### Selecting from crystals of space group P-3m1 that contain nitrogen by density of states near the Fermi level

The target is a density of states near the Fermi level of 0.34 states/eV per atom, within 0.01 states/eV per atom, among 8 crystals of space group P-3m1 that contain nitrogen. Each candidate is calculated separately with r2SCAN in VASP. Relaxation of the structures was done separately, with PBEsol. The mean atomic mass of each candidate is already known:

```
candidate	mean atomic mass (u)
TaMoN2	76.2
HfNb2N3	67.7
HfTi2N3	52.7
Zr3CN2	52.3
Ti2NbN3	38.4
Zr4In2CN	77.6
Hf2TaC2N	96.0
Ti4Ga2CN	44.6
```

The choice is guided by earlier results for crystals of space group P-3m1 that contain nitrogen: where the mean atomic mass is higher, values of density of states near the Fermi level are mostly lower. The first candidate is Hf2TaC2N, with a density of states near the Fermi level of 0.23 states/eV per atom. The value is too low, so HfTi2N3 is tried next for its lower mean atomic mass of 52.7 u. It gives 0.34 states/eV per atom. This is the crystal that was looked for, and the search ends.